This brief seeks the biaxial strain in the (001) plane that brings the strain normal to the plane of VCrNi8 (P4/m) to 3.16 % within 0.30 %, using r2SCAN in the unnamed plane-wave code. Calculations are restricted to -2.4, -1.2, +1.2 and +2.4 %, with no values in between.

The first run, at -1.2 %, gives 1.51 %.
Current value: too low. As a crystal that is stretched in a plane usually gets thinner across it, the search turns to -2.4 %, which returns 3.02 %.
That is close enough to 3.16 %, and the search finishes here.